Our aim is a density of 8.19 g/cm³ for Ta2CuO6 (P4_2/mnm), within 0.01 g/cm³, by choosing the strain along [110] under uniaxial stress. We find the right setting through PET-OMat-S calculations done with UPET 0.3.1. Keep in mind that runs are possible at -4.5, -3, -1.5 and 0 % and at no other settings.

At 0 %, the first calculation yields 8.16 g/cm³.

The result is too low. Physics helps with the next choice here: stretching a crystal usually lowers its density. Following this, we move to -3 %, which gives 8.27 g/cm³.

If we draw a straight line through the last two results, it meets the target near -0.8 %. We therefore run at -1.5 %, the closest available setting, and obtain 8.19 g/cm³.

With this, the target of 8.19 g/cm³ is met within the tolerance, and we stop.